# Searching films with (11-20) faces that contain phosphorus for a wanted electron affinity

Task: which of 10 films with (11-20) faces that contain phosphorus has an electron affinity of 4.1 eV, within 0.1 eV? We calculate the electron affinity with revTPSS in VASP, one candidate at a time. Before these calculations, the structures were relaxed with a different method, PBEsol.

Earlier calculations give the band gap of each candidate. The table lists them.

\begin{tabular}{lrrr}
\hline
candidate & crystal structure & film & band gap (eV) \\
\hline
Al2AsP(11-20) & R3m & 9.9 Å & 0.8 \\
Na4HgP2(11-20) & R-3m & 7.5 Å & 0.7 \\
Ga5As4P(11-20) & R3m & 7.9 Å & 1.0 \\
AlBP2(11-20) & R3m & 8.8 Å & 0.5 \\
Ga5As2P3(11-20) & R3m & 3.9 Å & 1.7 \\
Al2InAsP2(11-20) & P3m1 & 8.0 Å & 1.2 \\
In3AsP2(11-20) & P3m1 & 8.4 Å & 1.3 \\
In2AsP(11-20) & P3m1 & 8.4 Å & 1.5 \\
AsP(11-20) & R3m & 9.1 Å & 0.2 \\
Cd2PI(11-20) & P3m1 & 4.3 Å & 2.5 \\
\hline
\end{tabular}

This rule holds for films with (11-20) faces that contain phosphorus in earlier results: if the band gap is larger, the electron affinity is mostly smaller. It guides the search. We start with Al2AsP(11-20). Its electron affinity comes out as 4.7 eV. Too high. We move to a larger band gap and choose In2AsP(11-20), whose band gap is 1.5 eV. The result is 3.8 eV. A straight line through the last two results reaches the target at a band gap of about 1.3 eV. The nearest remaining candidate is In3AsP2(11-20), with 1.3 eV. We get 3.8 eV. This falls short. We try Ga5As4P(11-20), with a smaller band gap of 1.0 eV. It gives 4.0 eV. This is the crystal we were looking for.